Target substitution energy across gold-doped crystals

The aim is to find, among 12 gold-doped crystals, one with a substitution energy of 1.83 eV, within 0.20 eV. Candidates are calculated one by one with PET-OMat-S+D3(BJ) in UPET 0.3.1.

The distance to the site's neighbours of every candidate is known from earlier calculations:

| candidate | crystal structure | defect | mean distance to neighbours (Å) |
|---|---|---|---|
| MgCl2 | CdI2 type | Au-doped, cell of 27 atoms | 2.630 |
| TiPtGe | half-Heusler | Au-doped, cell of 24 atoms | 2.611 |
| ZnO | zinc blende | Au-doped, cell of 32 atoms | 2.291 |
| Cd2SeS | P3m1 | Au-doped, cell of 36 atoms | 2.552 |
| Zn2Sn2SbAs3 | C2 | Au-doped, cell of 32 atoms | 2.549 |
| ScZnInO4 | R3m | Au-doped, cell of 28 atoms | 2.252 |
| MgZnGeO4 | Imma | Au-doped, cell of 28 atoms | 2.268 |
| SiC | zinc blende | Au-doped, cell of 54 atoms | 2.095 |
| Zn2GeSnO6 | R3 | Au-doped, cell of 40 atoms | 2.152 |
| Ti5Pd3Si8 | Pm | Au-doped, cell of 32 atoms | 2.647 |
| InCdAgSe3 | Cm | Au-doped, cell of 36 atoms | 2.617 |
| PtI2 | P-1 | Au-doped, cell of 36 atoms | 2.756 |

Earlier results for gold-doped crystals show that a larger distance to the site's neighbours mostly goes with a lower substitution energy. This guides the choice.

The first candidate is Au-doped InCdAgSe3, with a substitution energy of 1.62 eV. This is too low, so the next candidate has a smaller distance to the site's neighbours: Au-doped TiPtGe, at 2.611 Å. It gives 1.68 eV. That matches the target of 1.83 eV, so this is the crystal sought. The search ends after two runs.